The formation energy of MgZn3Cd2O6 (Cm) as a function of share of Zn replaced by Hg

The aim was to find the share of Zn replaced by Hg at which the formation energy of MgZn3Cd2O6 (Cm) came to -1.2638 eV/atom, within 0.0300 eV/atom. The runs used SevenNet-l3i5 in SevenNet. Only a fixed set of settings was available for the simulations: 0, 33.3, 66.7 and 100 %.

The search began at 66.7 %, which gave -1.0410 eV/atom. The value was above the target, but one run gave no direction, so the next was made at 33.3 %, giving -1.2508 eV/atom. The value was within the tolerance of the target, which ended the search after two runs.